We want the share of S replaced by Se that brings the formation energy of SnS2 (Fd-3m) to −0.355 eV/atom. A deviation of up to 0.006 eV/atom is accepted. The runs use mBEEF, in VASP. Runs are only possible at 0, 25, 62.5, 87.5 and 100 %.

The first run is at 0 %. It gives −0.426 eV/atom.

The first setting was the outermost one available. Its value was too low. So the remaining choices all lie on one side. We try 62.5 % next and obtain −0.352 eV/atom.

The target is met, so the search finishes.